Tuning the pressure of SrTe (rock salt) by volume per atom

The task is to locate the volume per atom at which SrTe (rock salt) reaches a pressure of 2.2 GPa, with a tolerance of 0.2 GPa. Calculations were done with PBEsol in VASP 6.6.1. Only the following settings can be checked: 33.855, 34.012, 34.675, 35.993, 36.045, 37.791 and 39.308 Å³.

A first calculation at 33.855 Å³ returns 2.7 GPa. The value so far is too high. Since a smaller volume means a higher pressure, the next run moves to 35.993 Å³, which gives 0.2 GPa. Drawing a straight line through the last two results puts the target near 34.283 Å³. At 34.012 Å³, the nearest setting available, the result is 2.5 GPa. Next, 34.675 Å³, between 34.012 Å³ and 35.993 Å³, where the target must lie. It returns 1.7 GPa. Since the results for 34.012 Å³ and 34.675 Å³ enclose the target of 2.2 GPa and both lie outside the tolerance, no available setting works. Of the two, 34.012 Å³ is closer, giving 2.5 GPa. A straight line between them meets the target near 34.261 Å³.